**Searching crystals that contain indium for a chosen formation energy**

Task: pick out, from 11 crystals that contain indium, one with a formation energy of -0.43 eV/atom (within 0.02 eV/atom). The formation energy comes from r2SCAN runs in VASP, one crystal per run. From earlier calculations we have the mean nearest-neighbour distance of all candidates. The table lists them.

| candidate | structure | mean nearest-neighbour distance (Å) |
|---|---|---|
| YGaIn2N4 | Pm | 2.07 |
| GaIn6SbAs6 | R3m | 2.62 |
| Al5InSbAs3P2 | P1 | 2.44 |
| GaInCdTe4 | P222 | 2.71 |
| AlInB2N4 | Pm | 1.61 |
| Y2ScAl8InN12 | Cm | 1.94 |
| InCuPt2 | P4/mmm | 2.77 |
| In2AsP | R3m | 2.58 |
| LiIn | R-3m | 3.03 |
| InB5P6 | Cm | 2.01 |
| GaInBi2 | R-3m | 3.01 |

In crystals that contain indium, mean nearest-neighbour distance and formation energy mostly move together. Those with a larger mean nearest-neighbour distance tend to have a higher formation energy. We choose with this in mind. We begin with Y2ScAl8InN12. It gives -1.58 eV/atom. A larger mean nearest-neighbour distance should bring the value up. So we try LiIn, at 3.03 Å. The result is -0.23 eV/atom. A straight line through the last two results puts the target at a mean nearest-neighbour distance of about 2.87 Å. Of the candidates left, InCuPt2 comes nearest, at 2.77 Å, and it gave -0.43 eV/atom. That is the crystal we wanted. It took three runs.